For TiTa3Si8 (C222), the task is to tune the strain along [010] under uniaxial stress until the volume per atom is 14.59 Å³, within 0.02 Å³. Each setting is calculated with MACE-MPA-0 in MACE. We can run the calculation at -2.4, -1.2, 0, +1.2 and +2.4 %, but not at settings between these values.

The search begins at -2.4 %, with a result of 14.27 Å³. Our current value was too low. Physics helps here: stretching a crystal usually gives it more volume. That fixes the side of the next setting, 0 %, and the run there gave 14.42 Å³. Drawing a straight line through the last two results puts the target at roughly +2.7 %. The next run was therefore at +2.4 %, the nearest available setting, and gives 14.60 Å³. The value is within the tolerance, and we stopped the search at this point, after three runs in total.